A target minimum direct gap among crystals that contain magnesium

Here 11 crystals that contain magnesium are searched for a minimum direct gap of 5.629 eV, within 0.100 eV, with one candidate at a time calculated by HSE06@PBE in GPAW. Prior to the calculations, PBE was used to relax the crystal structures.

Listed below is the mean atomic mass of every candidate, which is known in advance.

| candidate | mean atomic mass (u) |
|---|---|
| MgZnGa4O8 (F-43m) | 35.47 |
| MgTe2 (Pa-3) | 93.17 |
| MgSn2O3 (P2_1/m) | 51.62 |
| MgSe (zinc blende) | 51.64 |
| MgTlH3 (cubic perovskite) | 46.34 |
| MgZrAl2O6 (R32) | 26.55 |
| Mg4TeSeS2 (P3m1) | 45.99 |
| Mg4SiGeO8 (P3m1) | 23.28 |
| BaSr2MgGe2O8 (P-3m1) | 43.58 |
| MgHf2ZnO6 (Pmc2_1) | 54.27 |
| Ba2MgF6 (P-3m1) | 45.88 |

The choice is guided by earlier results for crystals that contain magnesium: in these, a higher mean atomic mass mostly comes with a smaller minimum direct gap. The search starts with MgHf2ZnO6, which gives 5.155 eV. Next, because the value is too low, comes MgSn2O3, whose mean atomic mass of 51.62 u is lower. Its result is 1.922 eV. The result for MgSn2O3 went the wrong way, which shows that the mean atomic mass is not the only thing that counts. The search continues from here. With the result below the target, Mg4SiGeO8 is chosen for its lower mean atomic mass of 23.28 u. It gives 5.607 eV. This ends the search: Mg4SiGeO8 gives 5.607 eV, after three runs.